### HfTiSi2Ge2 (F222): the biaxial strain in the (010) plane required for a specified volume per atom

To locate the biaxial strain in the (010) plane giving a volume per atom of 16.223 Å³ (within 0.040 Å³) for HfTiSi2Ge2 (F222), a series of PBE calculations was run in GPAW. The grid of settings comprised -1.6, -0.8, 0, +0.8 and +1.6 % only.

The first run, at +1.6 %, gave 16.660 Å³. The run so far had given a value that was too high. The next setting, +0.8 %, was taken on the side indicated because stretching a crystal usually gives it more volume. It yielded 16.434 Å³. The straight line through the previous two runs crossed the target at about +0.05 %. At 0 %, the setting nearest to this, the value was 16.210 Å³. This lay close enough to the target of 16.223 Å³, and the search stopped after three runs.